For Ga2BAs3 (P3m1), we search for the biaxial strain in the (10-10) plane that brings the band gap to 0.184 eV, allowing a deviation of 0.003 eV. All runs use LAK in VASP 6.6.1. Before these calculations, the structures were relaxed with a different method, PBE. Only the following settings are available for runs: 0, +1.2, +2.4 and +3.6 %.

The run at 0 % comes first and gives 0.328 eV. The result at the extreme setting exceeds the target, which leaves settings on a single side. Of these, +1.2 % is the next to run, and it returns 0.235 eV. From a straight line through the last two points we estimate +1.9 %. The closest setting available is +2.4 %, giving 0.191 eV. The last step went the right way but not far enough, so we go further, to +3.6 %. This gives 0.175 eV. Between +2.4 % and +3.6 %, which are adjacent settings, the result crosses the target of 0.184 eV. Neither of them is within the tolerance, however. Of the two, +2.4 % comes closest with 0.191 eV. Drawing a straight line between the two results, we would expect the target at about +2.9 %.

The runs discussed so far are summarised below, in the sequence in which they were performed.

\begin{tabular}{lr}
\hline
strain (\%) & band gap (eV) \\
\hline
0 & 0.328 \\
1.2 & 0.235 \\
2.4 & 0.191 \\
3.6 & 0.175 \\
\hline
\end{tabular}